# Target mean nearest-neighbour distance of B2SbP (R3m) via control of biaxial strain in the (0001) plane

Objective: find the biaxial strain in the (0001) plane at which the mean nearest-neighbour distance of B2SbP (R3m) reaches 2.0545 Å within 0.0010 Å. Each run is a PBEsol calculation in Quantum ESPRESSO. Runs are available only at the following settings: 0, +1, +2 and +3 %.

At 0 %, the calculated value is 2.0264 Å. As stretching a crystal usually moves its atoms apart, a value that is too low indicates on which side to continue. The next run uses +2 % and yields 2.0449 Å.

From a linear estimate the target lies at about +3.0 %. At +3 %, the nearest available setting, the value is 2.0542 Å. At +3 %, with 2.0542 Å, the condition is fulfilled, and the search ends after three runs.